In this part I wanted to find out at which strain along [0001] under uniaxial stress the transverse strain of Ga2CS (R3m) reaches 0.262 %, within 0.020 %. To answer this I ran calculations with PET-OMat-S in UPET. Only -2, -1, +1 and +2 % could be used as settings in my runs.

The first calculation was at +1 %, and the result was -0.118 %.
The value so far was too low. Since a crystal that is stretched in one direction usually shrinks across it, I moved to -1 %, which gave 0.115 %.
Using the last two runs for a linear estimate, I expected the target at roughly -2.3 %. At -2 %, the closest setting I had, the result was 0.253 %.
Since this lies within the tolerance, I took it as the final result and stopped.